## Screening sheets that contain niobium for a given minimum direct gap

Sought: a crystal among 10 sheets that contain niobium with a minimum direct gap of 1.625 eV, to within 0.060 eV. Calculations use PBE+D3(BJ) in GPAW 26.7.0, one candidate after another. The table lists the mean nearest-neighbour distance for each candidate, taken from earlier calculations.

| candidate | form | mean nearest-neighbour distance (Å) |
|---|---|---|
| NbBiSe2S2 | single layer | 2.5228 |
| NbReWS6 | 2 layers | 2.4015 |
| Nb3Br8 | 2 layers | 2.6205 |
| NbSe2Br2 | single layer | 2.5442 |
| NbBiC2 | single layer | 2.1178 |
| ScNbP2Br2 | 2 layers | 2.5088 |
| NbS2Cl2 | single layer | 2.3293 |
| NbAlAs2Br2 | 2 layers | 2.5274 |
| NbAlBr2N2 | single layer | 2.1897 |
| NbSbC2 | turned 180°, Sb over C | 2.0899 |

The choice rests on earlier results for sheets that contain niobium, in which a larger mean nearest-neighbour distance mostly comes with a smaller minimum direct gap.

1. The first calculation, for NbSe2Br2, gives 1.079 eV.
2. That is too low, so a crystal with a smaller mean nearest-neighbour distance comes next: NbReWS6, with 2.4015 Å. It gives 1.307 eV.
3. By a straight line through the last two results, the target lies at a mean nearest-neighbour distance of roughly 2.2025 Å. Next is NbAlBr2N2 (2.1897 Å), with a result of 2.000 eV.
4. The last two results, joined by a straight line, suggest a mean nearest-neighbour distance of about 2.3043 Å. Among the remaining crystals, NbS2Cl2 at 2.3293 Å is closest. It gives 1.635 eV.

This crystal is the one that was looked for, so the search ends here.